A screen of crystals that contain titanium for a chosen formation energy

Which of 10 crystals that contain titanium has a formation energy of −1.6131 eV/atom, within 0.0900 eV/atom? The formation energy is calculated for one candidate at a time with MACE-MPA-0 in MACE. Before the search begins, the mean nearest-neighbour distance of each candidate is taken from earlier calculations and listed in the table that follows.

```
candidate           mean nearest-neighbour distance (Å)
TiCo3Ir3Mo (Pm)                                    2.60
CaTi2PbO6 (P4/mmm)                                 2.13
Ti2NiSn (Ama2)                                     2.63
TiSnO4 (I-4m2)                                     2.00
Zr3TiAl3Ga (Pm)                                    2.89
CeTiS2 (R-3m)                                      2.59
Ti3NbN4 (Pmmm)                                     2.12
Ti3Cd2O8 (R-3m)                                    2.00
Ti3Ta2CuPt4 (P4mm)                                 2.78
Ti4CuPd (P4/mmm)                                   2.61
```

In earlier results for crystals that contain titanium, the formation energy mostly rises with the mean nearest-neighbour distance, so that a larger mean nearest-neighbour distance goes with a higher formation energy. The candidates are chosen accordingly.

The search begins with Ti3Cd2O8, which gives −2.5172 eV/atom. The last result falls short of the target, so CaTi2PbO6 is calculated next, with a larger mean nearest-neighbour distance of 2.13 Å. It gives −2.8391 eV/atom. Contrary to the rule of thumb, CaTi2PbO6 lies further from the target than the previous candidate. This shows that the mean nearest-neighbour distance is not the only factor, and the search goes on. To bring the value up, the next candidate should have a larger mean nearest-neighbour distance. The choice is CeTiS2, at 2.59 Å, which gives −1.6082 eV/atom. This crystal is the one that was looked for, so the search ends here.